This entry looks for the share of S replaced by Se at which SnS2 (CdI2 type) has a band gap of 0.432 eV, within 0.040 eV. The runs use LDA in GPAW. PBE+D3(BJ) was used for the preceding structure relaxation. The settings that can be computed are 0, 16.7, 66.7, 83.3 and 100 %.

First run: 0.869 eV at 16.7 %. This is too high. One run does not show which way to go, so a second run is made at 83.3 %. It gives 0.333 eV.

A linear estimate from the last two runs puts the target near 71 %. The run is made at 66.7 %, the closest available setting. The result is 0.426 eV. That is within the allowed distance from 0.432 eV. The search is complete.